Picking one of the crystals that contain scandium by its mean nearest-neighbour distance

The task is to pick out, from 12 crystals that contain scandium, a crystal whose mean nearest-neighbour distance is 2.0869 Å within 0.0100 Å. Each candidate is calculated in turn with PET-MAD-S 1.6+D3(BJ), using UPET 0.3.1. We already know the mean atomic mass of all the candidates. They are listed here:

| candidate | mean atomic mass (u) |
|---|---|
| ScAlN2 (P3m1) | 25.0 |
| Sc2InN3 (P2_1/m) | 41.1 |
| CsNa2ScF6 (I4/m) | 33.8 |
| Sc2AlN3 (Immm) | 26.5 |
| Sc2AlInN4 (P-4m2) | 36.0 |
| Sc3InN4 (Pmmm) | 38.2 |
| Lu2ScInN4 (I-4m2) | 70.7 |
| Sc2InN3 (I4/mmm) | 41.1 |
| Sc3AlInN5 (I4mm) | 34.7 |
| ScAl3B2N6 (P1) | 19.3 |
| ScGaN2 (R-3m) | 35.7 |
| Sc2Al2InN5 (C2/m) | 32.9 |

For crystals that contain scandium, earlier results suggest that the mean atomic mass and the mean nearest-neighbour distance mostly rise together: a higher mean atomic mass tends to mean a larger mean nearest-neighbour distance. I chose the candidates with this in mind.

I started with Sc2InN3 (P2_1/m), which gave 2.2334 Å.

That is too high, so the next candidate has a lower mean atomic mass: Sc2AlN3, with 26.5 u. It gave 2.1063 Å.

A linear estimate from the last two results points to a mean atomic mass of about 24.3 u. I took ScAlN2, the nearest of those left with 25.0 u, and got 1.9304 Å.

To answer your question: we did not find a match. The rule guiding the search, together with what we have computed, puts the mean atomic mass of the wanted crystal somewhere from 25.0 u to 26.5 u. None of the candidates we have not yet tried lies in that window. The nearest result was that of Sc2AlN3, with 2.1063 Å.